The net spin moment per atom was to come to 0.47 μB, within 0.04 μB, for one of 10 crystals of four elements. The candidates were calculated singly with MS2 in VASP 6.6.1.

Earlier calculations had already given the mean nearest-neighbour distance of every candidate. These values are listed below.

```
candidate   structure  mean nearest-neighbour distance (Å)
MnGaSe2Br        P2/m                                2.557
TaRuPb2O6      P4/mmm                                2.123
Fe5Co3NiPt       P4mm                                2.452
RbNdMgHg        F-43m                                3.546
CoRuSiGe         P4mm                                2.475
NaNdMgHg        F-43m                                3.261
Ba2MnMoO6       Fm-3m                                2.145
Ba2MnWO6        Fm-3m                                2.150
MnGaSe2I         P2/m                                2.601
CoNiSiGe         P4mm                                2.422
```

For crystals of four elements, a larger mean nearest-neighbour distance had mostly gone with a larger net spin moment per atom in earlier results, and this was used to decide which candidate to try. The calculation for MnGaSe2Br, taken first, gave 1.00 μB. This was too high, so a crystal with a smaller mean nearest-neighbour distance came next: Ba2MnMoO6, whose mean nearest-neighbour distance was 2.145 Å. It gave 0.50 μB. This one fell within the tolerance and was taken as the result of the search for 0.47 μB.